# Finding a target band gap among crystals that contain zinc

The aim is to find, among 13 crystals that contain zinc, one with a band gap of 4.19 eV, within 0.20 eV. Candidates are calculated one by one with r2SCAN in VASP. All calculations start from structures previously relaxed with LDA. The following table gives the known mean atomic mass of every candidate.

\begin{tabular}{lr}
\hline
candidate & mean atomic mass (u) \\
\hline
Mg2ZnO3 (P-3m1) & 27.00 \\
TiZn6W (P4/mmm) & 78.00 \\
ZnPbTeSe (P3m1) & 119.79 \\
MgZnO2 (C2/m) & 30.42 \\
MgZnCdHg3Te6 (P1) & 130.79 \\
MgZnSe2 (R3m) & 61.91 \\
MgZnGe2O6 (R3) & 33.09 \\
ZnCdPF (P-6m2) & 56.94 \\
ZnGeP2 (I-42d) & 49.99 \\
MgZn3CdS5 (R3m) & 49.32 \\
Zn4Si3GeP8 (P-4) & 41.64 \\
Zn8Cd2Te3Se4S3 (Pm) & 77.14 \\
ZnSe (zinc blende) & 72.18 \\
\hline
\end{tabular}

Trend from earlier results, limited to crystals that contain zinc: higher mean atomic mass, mostly smaller band gap. Candidates are picked accordingly.

1. For MgZnO2, the first candidate, the band gap comes out as 2.59 eV.
2. The result falls short of the target. Next is a crystal with a lower mean atomic mass, Mg2ZnO3 (27.00 u), which gives 4.11 eV.

This is the crystal that was looked for, after two runs.